At which strain along [111] under uniaxial stress does the isotopically pure lattice thermal conductivity at 300 K of Li2S (antifluorite) reach 13.22 W/(m K), within 0.04 W/(m K)? We answer this with PET-OMAD-S calculations in UPET. We pick the answer from -3, -2, -1 and 0 %, because those are the only settings we can run.

We start at 0 % and get 12.36 W/(m K).

Our first run sits at an extreme setting, and its value comes out too low. Only settings on one side remain, so we try -1 % next, which gives 12.77 W/(m K).

Fitting a straight line to the last two runs puts the target near -2.1 %. We take -2 %, the closest setting, which yields 13.07 W/(m K).

We keep going the same way and try -3 %, which gives 13.24 W/(m K).

That is within the tolerance, so no further runs are needed.

To hit 13.22 W/(m K) exactly, interpolation between the runs points to about -2.88 %.